To find an electron affinity of 3.826 eV, within 0.040 eV, among 12 films with (11-20) faces, I ran HSE06 calculations in VASP for one candidate after another. The crystal structures had been relaxed with PBEsol before these calculations.

From earlier calculations, the band gap is already available for all candidates:

| candidate | crystal structure | film | band gap (eV) |
|---|---|---|---|
| MgCdTe2(11-20) | R3m | 6.9 Å | 2.645 |
| MgTe(11-20) | wurtzite | 16.0 Å | 3.407 |
| Al4AsP3(11-20) | R3m | 9.8 Å | 1.557 |
| GeSn4Te5(11-20) | R-3m | 8.8 Å | 0.716 |
| CdPbTe2(11-20) | R-3m | 8.8 Å | 1.125 |
| Sn2TeS(11-20) | R-3m | 4.3 Å | 1.626 |
| AlInAs2(11-20) | R3m | 8.3 Å | 1.793 |
| In4SbAsP2(11-20) | – | 9 Å, As at the surface | 1.534 |
| Mg4TeSeS2(11-20) | P3m1 | 8.4 Å | 3.361 |
| Ge2SnSe3(11-20) | P3m1 | 8.0 Å | 1.149 |
| RbLaS2(11-20) | R-3m | 8.5 Å | 3.476 |
| HgZnTe2(11-20) | R3m | 4.4 Å | 2.479 |

The choice of the next candidate is guided by earlier results for films with (11-20) faces, in which a larger band gap mostly coincided with a smaller electron affinity. The first candidate is MgCdTe2(11-20), with a calculated electron affinity of 3.311 eV. Since the result is below the target, I chose a crystal with a smaller band gap, namely Sn2TeS(11-20) (1.626 eV), which gave 3.503 eV. That is too low, so the next candidate should have a smaller band gap: CdPbTe2(11-20), at 1.125 eV. It gave 3.923 eV. Draw a straight line through the last two points. It reaches the target at a band gap of roughly 1.241 eV. Ge2SnSe3(11-20), at 1.149 eV, is the closest match left. It gives 3.902 eV. That is too high, so the next candidate should have a larger band gap: In4SbAsP2(11-20), at 1.534 eV. It gave 3.822 eV. The result agrees with 3.826 eV, which identifies this crystal as the one sought.